Finding a crystal with a target minimum direct gap among crystals that contain barium

Which of 10 crystals that contain barium has a minimum direct gap of 3.967 eV, within 0.100 eV? To answer this, we run PBE calculations in Quantum ESPRESSO 7.5, one candidate at a time.

From earlier calculations, I already know the formation energy of every candidate:

| candidate | structure | formation energy (eV/atom) |
|---|---|---|
| BaCaZrTiO6 | F-43m | -3.118 |
| Ba4Zn2Bi2AsP | Cm | -0.831 |
| Ba3CdP2O | P4/mmm | -1.227 |
| BaSrZrTiO6 | Pmmm | -3.181 |
| BaAl2SnO6 | Imm2 | -2.330 |
| BaZnNF | P4/nmm | -1.455 |
| Ba2I2O | Cmmm | -2.098 |
| Ba3ZrTi2O9 | Cmmm | -3.146 |
| BaSrHf2O6 | Imm2 | -3.363 |
| Ba2LaTaO6 | R-3 | -3.078 |

To choose the next candidate, I rely on earlier results for crystals that contain barium: those with a higher formation energy mostly have a smaller minimum direct gap.

We start with Ba4Zn2Bi2AsP, whose minimum direct gap comes out at 0.395 eV. With the result below the target, we turn to a lower formation energy. The candidate BaSrHf2O6 has a formation energy of -3.363 eV/atom and gives 4.003 eV. The result falls within the tolerance, so this is the crystal the search is after.